**On the ionisation energy of single layers and the search for a target value**

A crystal with an ionisation energy of 5.4 eV within 0.1 eV is sought among 9 single layers. The calculations, performed one candidate at a time, employ PBE+D3(BJ) in VASP. The crystal structures entering these calculations had been optimized with r2SCAN. Previously calculated values of the band gap are available for all candidates and are reported in the table that follows.

| candidate | band gap (eV) |
|---|---|
| CaMg4ZnCl12 | 4.9 |
| BiSbTe2S | 0.8 |
| CaMg2Cl6 | 5.6 |
| Ga2InSe2S | 1.8 |
| In2Sb4Te3Se6 | 0.3 |
| Mg2ZnCl6 | 4.9 |
| Bi2Sb4Te3Se6 | 0.7 |
| BiSbTe2Se | 0.7 |
| Bi2Sb2Te4SeS | 0.7 |

For single layers, prior data suggest that the band gap and the ionisation energy rise together: a larger band gap mostly coincides with a higher ionisation energy. This relation is used to guide the search. The initial candidate, CaMg4ZnCl12, returns an ionisation energy of 8.1 eV. The result being too high, the search proceeds to Bi2Sb4Te3Se6, whose band gap of 0.7 eV is smaller. It returns 5.5 eV. Its result meets the target of 5.4 eV, so this is the crystal that was looked for.